### Finding the biaxial strain in the (0001) plane that gives SnSeS (P-3m1) a target volume per atom

The task is to find the biaxial strain in the (0001) plane that gives SnSeS (P-3m1) a volume per atom of 22.63 Å³, to within 0.03 Å³. The runs use LDA in GPAW. Calculations are available only at the following settings: -2.4, -1.6, -0.8 and 0 %.

The search begins at -0.8 %, with a result of 22.82 Å³. The value so far is too high. Since stretching a crystal usually gives it more volume, the next run moves to -2.4 %, which gives 22.46 Å³. A straight line through the last two runs reaches the target at about -1.64 %. The nearest available setting is -1.6 %, which gives 22.65 Å³. Here the result meets the tolerance, and the search ends.